## Finding the biaxial strain in the (0001) plane that gives ZrSnSeS3 (P3m1) a chosen volume per atom

The aim here is a volume per atom of 24.186 Å³ for ZrSnSeS3 (P3m1), to within 0.030 Å³, by adjusting the biaxial strain in the (0001) plane. Each trial is a calculation with PET-MAD-S 1.6+D3(BJ) in UPET. Only the following settings can be computed: -0.75, 0, +0.75 and +1.5 %.

We begin at 0 %, which gives 23.787 Å³.

The value so far is too low. Since stretching a crystal usually gives it more volume, the next setting to try is +1.5 %, on the side this points to. It gives 24.182 Å³.

That result lies within the tolerance, and the search ends here, after two runs.